### Na2Se (antifluorite): determination of the thickness of a film with (110) faces that yields a target ionisation energy

The target is an ionisation energy of 5.012 eV for Na2Se (antifluorite), with an accepted deviation of 0.010 eV. The required thickness of a film with (110) faces is found from a series of HSE06@PBE calculations in GPAW. The crystal structures used here had been relaxed beforehand with r2SCAN. Runs are restricted to the settings 4.8, 9.7, 14.5 and 19.3 Å.

The first run is made at 14.5 Å and gives 5.261 eV. With the value too high and the direction unknown, the next run is placed at 4.8 Å, where 5.018 eV is found. The target is thereby met within the tolerance, so no further runs are made.